The strain along [0001] under uniaxial stress is varied until the uniaxial stress of Al2GaP3 (P3m1), calculated with r2SCAN in VASP, lies within 0.300 GPa of 1.129 GPa. Calculations are available only at -1.6, -0.8, +0.8 and +1.6 %.

Starting at −1.6 %, the value is −2.700 GPa. −0.8 % comes next and gives −1.351 GPa. It was chosen because the value so far is too low and more stretching needs more tensile stress. A linear estimate from the last two runs puts the target near +0.67 %. The closest available setting is +0.8 %, which gives 1.297 GPa. The result is within the tolerance, and no further run is needed.